**Adjusting strain along [11-20] under uniaxial stress to reach a target transverse strain in CdPbSeS (P3m1)**

The aim is to find the strain along [11-20] under uniaxial stress at which the transverse strain of CdPbSeS (P3m1) reaches −0.151 %, within 0.030 %, using PBEsol calculations in SIESTA. We can run the calculations at -1, -0.5, +0.5 and +1 %, and at no other settings.

A first run at −0.5 % comes out at 0.167 %. So far the result is too high. It is known that a crystal that is stretched in one direction usually shrinks across it. Following this, the search moves to +0.5 % and obtains −0.165 %. This lies within the tolerance, so the search ends here. By interpolation, the value would be exactly −0.151 % at about +0.458 %.